The strain along [010] under uniaxial stress is sought at which NaZr2CoF11 (C2/m) has a transverse strain of -0.175 %, within 0.030 %, using calculations with PBEsol in Quantum ESPRESSO. No settings other than -2, -1, +1 and +2 % were accessible to the calculations.

A first calculation at -1 % gives 0.160 %.

Since a crystal that is stretched in one direction usually shrinks across it and the present value is too high, +2 % is the natural next setting. It yields -0.304 %.

By a linear estimate from the last two runs, the target lies at about +1.2 %. The nearest setting, +1 %, yields -0.157 %.

With this value inside the tolerance, no further runs are needed.